The question addressed here was at which strain along [001] under uniaxial stress the mean nearest-neighbour distance of AlCuRu (Imma) would equal 2.4796 Å to within 0.0006 Å. It was answered with r2SCAN calculations in VASP 6.6.1. The grid of settings comprised -0.5, 0, +0.5 and +1 % only.

The search began at 0 %, where the value was 2.4813 Å.

The value obtained so far was too high. Since stretching a crystal usually moves its atoms apart, the next run used -0.5 %, which gave 2.4781 Å. No available setting reproduced the target of 2.4796 Å within the tolerance. It lay between the results for the neighbouring settings -0.5 % and 0 %. The better of these was -0.5 %, with 2.4781 Å, and a straight line through both results crossed the target at approximately -0.27 %.